Using PBE in VASP 6.6.1, I went through 12 films that contain oxygen one at a time to find one with an ionisation energy of 8.4 eV, allowing 0.2 eV. Values of mean nearest-neighbour distance for all candidates were available from earlier calculations, as follows:

\begin{tabular}{lrrr}
\hline
candidate & crystal structure & film & mean nearest-neighbour distance (Å) \\
\hline
TaGaO4(010) & Pmc2\_1 & 15.0 Å & 1.9543 \\
MgGaInO4(11-20) & R3m & 5.1 Å & 1.9629 \\
Y2O3(0001) & R-3c & 10.1 Å & 2.1744 \\
ScAlO3(100) & C2/m & 10.6 Å & 1.9011 \\
Ba2TiO4(001) & I4/mmm & 13.5 Å & 2.2210 \\
ZrHfO4(100) & Pmmn & 5.4 Å & 2.0638 \\
Li2IrReO6(11-20) & R-3 & 5.1 Å & 1.8688 \\
MgZnO2(101) & I4\_1/amd & 7.7 Å & 2.0343 \\
GeO2(0001) & P3\_221 & 9.6 Å & 1.7566 \\
InCu3O2(100) & P2 & 4.6 Å & 1.9238 \\
Mg2As2O7(110) & C2/m & 10.3 Å & 1.7733 \\
Na2HgO2(110) & I4/mmm & 7.4 Å & 2.1437 \\
\hline
\end{tabular}

I relied on a trend seen in earlier results for films that contain oxygen: a larger mean nearest-neighbour distance mostly came with a lower ionisation energy.

My first pick was ScAlO3(100), with a result of 7.3 eV.

Too low, so I moved to a smaller mean nearest-neighbour distance and tried Mg2As2O7(110), whose mean nearest-neighbour distance is 1.7733 Å. The result was 7.6 eV.

The result was below the target, so the next candidate needed a smaller mean nearest-neighbour distance. I chose GeO2(0001) (1.7566 Å), which gave 8.3 eV.

That was within the tolerance of the target, so this crystal was the one I was looking for.